There are 12 films that contain silicon to choose from. The aim is an ionisation energy of 5.18 eV, within 0.08 eV. Candidates are calculated one after the other with PBE in VASP.

Earlier calculations give the band gap of each candidate. The table lists them.

| candidate | crystal structure | film | band gap (eV) |
|---|---|---|---|
| SiGe(001) | Pnma | 10.3 Å, H-capped | 0.72 |
| SiGe5(100) | Imm2 | 8.1 Å, H-capped | 1.03 |
| SiC3(11-20) | R3m | 4.3 Å | 0.51 |
| Si3Ge(001) | C2/m | 6.7 Å, H-capped | 1.66 |
| MgSiO3(100) | C2/m | 20.8 Å | 3.16 |
| GeSiC2(110) | I-42d | 6.4 Å, H-capped | 2.58 |
| Mg6SiGe2(100) | Immm | 4.5 Å | 0.35 |
| ZnSiP2(11-20) | P3m1 | 7.6 Å | 0.53 |
| Si2Ge3Sn(100) | I-4m2 | 6.1 Å, H-capped | 1.04 |
| SnSiO4(100) | – | 9 Å, O at the surface | 1.84 |
| Cd2Si2SbAs3(11-20) | – | 8 Å, Sb at the surface | 0.25 |
| SiGe2Sn(001) | C2/m | 7.1 Å, H-capped | 0.96 |

For films that contain silicon, earlier results link band gap and ionisation energy. When the band gap is larger, the ionisation energy is mostly higher as well. This guides the search.

The first crystal tried is SiC3(11-20). The result is 4.67 eV.

The result is too low. The search moves to a larger band gap. The next candidate is SiGe2Sn(001), at 0.96 eV. It yields 4.71 eV.

This is below the target. A larger band gap should help. Si3Ge(001) has a band gap of 1.66 eV, and its result is 5.16 eV.

This is within the tolerance of the target. This crystal is the one we were looking for.